I search for the biaxial strain in the (001) plane that gives Rb2BrCl (P4/mmm) a band gap of 4.605 eV, within 0.007 eV. The runs use r2SCAN in Quantum ESPRESSO. These values use structures that I first relax with PBE. Keep in mind that the setup allows -1.5, 0, +1.5 and +3 % and nothing else.

Starting at 0 %, I get a value of 4.657 eV. That is too high, and one run does not tell me which way to go, so I make a second run at +3 %. It gives 4.551 eV. Drawing a straight line through the last two results, I expect the target near +1.5 %. I run the nearest available setting, +1.5 %, and get 4.609 eV. It falls within the tolerance, which ends the search after three runs.